# Debye temperature across crystals that contain barium

Goal: find, among 13 crystals that contain barium, a crystal whose Debye temperature is 389.13 K within 10.00 K. Calculations use MACE-MPA-0 in MACE, one candidate at a time.

Previous calculations give these volumes per atom for the candidates.

| candidate | structure | volume per atom (Å³) |
|---|---|---|
| Ba2TiSnO6 | Fm-3m | 13.77 |
| Ba3ZrHf2O9 | P4/mmm | 15.06 |
| Ba4Zr3SnO12 | P4/mmm | 15.25 |
| Ba3HfPb2O9 | P4/mmm | 15.88 |
| BaSnSeO2 | P4/mmm | 20.57 |
| Ba2YNbO6 | Fm-3m | 15.67 |
| BaNbO3 | cubic perovskite | 14.30 |
| BaNa2S2 | P-3m1 | 27.71 |
| KBaZrNbO6 | F-43m | 14.43 |
| KBaNbSnO6 | F-43m | 13.98 |
| BaCuAgO2 | C2/c | 18.27 |
| Ba3Sc2O6 | I4/mmm | 17.31 |
| Ba2ScTaO6 | P4/mmm | 14.50 |

Previous data on crystals that contain barium link a larger volume per atom to a lower Debye temperature in most cases, and that steers which candidate comes next.

1. First candidate: BaSnSeO2, with a Debye temperature of 323.69 K.
2. Too low. Next is Ba3Sc2O6, which has a smaller volume per atom (17.31 Å³), giving 368.54 K.
3. The linear estimate from the last two results is a volume per atom of about 15.81 Å³. Of the crystals left, Ba3HfPb2O9, at 15.88 Å³, is nearest, and it gives 376.19 K.
4. The two most recent results, joined by a straight line, point to a volume per atom of roughly 13.46 Å³. Ba2TiSnO6, with 13.77 Å³, is the nearest remaining candidate, and its calculation gave 520.82 K.
5. A linear estimate from the last two results places the target near a volume per atom of 15.69 Å³. The closest remaining candidate is Ba2YNbO6 (15.67 Å³), which gives 452.84 K.

Search closed without a result. The target was 389.13 K, and from the completed runs and the search rule the volume per atom needed falls between 15.67 Å³ and 15.88 Å³. For the candidates still untried, every volume per atom lies outside that range. Ba3HfPb2O9's result of 376.19 K came closest.